I sought, among 10 crystals that contain gallium, a crystal with a volume per atom of 25.2 Å³ within 0.5 Å³. The volume per atom was computed with WC in Quantum ESPRESSO, one candidate at a time.

The candidates and their known mean atomic masses are as follows.

| candidate | mean atomic mass (u) |
|---|---|
| GaInP2 (P3m1) | 61.6 |
| GaSb (rock salt) | 95.7 |
| LaGa2 (P6/mmm) | 92.8 |
| La3GaO (Pm-3m) | 100.5 |
| Ga2InSbAs2 (P3m1) | 87.6 |
| GaIn2 (fluorite) | 99.8 |
| ScGaCu2O4 (P-3m1) | 38.2 |
| SrGa2 (P6/mmm) | 75.7 |
| AlGa3SbAs3 (P3m1) | 72.8 |
| GaAl3N4 (P-43m) | 25.8 |

In earlier results for crystals that contain gallium, the mean atomic mass and the volume per atom have mostly risen together, a higher mean atomic mass going with a larger volume per atom. I follow this trend in picking the next candidate. A first calculation, for GaInP2, gives 22.7 Å³. Too low. The next choice is therefore AlGa3SbAs3, with a higher mean atomic mass of 72.8 u. Its result is 24.3 Å³. A straight line through the last two results puts the target at a mean atomic mass of about 79.1 u. Of the remaining candidates, SrGa2 comes nearest, at 75.7 u, and it gives 25.1 Å³. This crystal is the one sought, and three runs were enough to find it.